Matching a wanted maximum zone-centre phonon frequency without LO shift among crystals of space group Fd-3m

Among 10 crystals of space group Fd-3m, we search for one with a maximum zone-centre phonon frequency without LO shift of 266.95 cm⁻¹, within 20.00 cm⁻¹, calculating each candidate in turn with MACE-MPA-0 in MACE.

Each candidate's volume per atom comes from earlier calculations and appears in the table below.

| candidate | volume per atom (Å³) |
|---|---|
| In3O4 | 14.90 |
| Co3Te4 | 21.07 |
| LiIn | 20.32 |
| Ta2Hg2O7 | 13.58 |
| Co3S4 | 14.29 |
| CdNiO2 | 11.44 |
| Sn2Sb2O7 | 13.59 |
| Co3Se4 | 17.46 |
| KTe2O6 | 16.08 |
| RbOs2Se6 | 27.99 |

For crystals of space group Fd-3m, earlier results link the two properties in opposite directions: where the volume per atom is larger, the maximum zone-centre phonon frequency without LO shift is mostly lower. That pattern steers the search.

For Co3S4, the first candidate, the calculation returns 380.54 cm⁻¹. To bring the value down, we try Co3Se4, with a volume per atom of 17.46 Å³, which is larger. It returns 250.77 cm⁻¹. That matches the target of 266.95 cm⁻¹, and the search ends after two runs.